The band gap of 10 crystals of space group P1 is calculated one candidate at a time, with LDA in VASP 6.6.1, until one comes within 0.10 eV of 3.98 eV.

The candidates and their mean nearest-neighbour distances, taken from earlier calculations, are as follows.

| candidate | mean nearest-neighbour distance (Å) |
|---|---|
| Mg4Si3GeN8 | 1.8234 |
| Hf4SO7 | 2.0853 |
| TaGaO4 | 1.8358 |
| Y2Sc6AlInN10 | 2.1626 |
| MgZnCdHg3Te6 | 2.7025 |
| Mg4SiGe3N8 | 1.8649 |
| Sc2CdS4 | 2.4051 |
| Li4TeSeO6 | 1.8429 |
| Ga4B2Sb3P3 | 2.1908 |
| Zr3HfTe2S2O4 | 2.2741 |

Previous results for crystals of space group P1 show mean nearest-neighbour distance and band gap varying in opposite directions in most cases, those with a larger mean nearest-neighbour distance having a smaller band gap. This was used to direct the search.

1. For the first candidate, Mg4SiGe3N8, the band gap comes out as 3.35 eV.
2. Since the result is too low, Mg4Si3GeN8 is chosen next for its smaller mean nearest-neighbour distance of 1.8234 Å. Its calculated value is 3.92 eV.

As the result lies within the tolerance, the search ended with this crystal.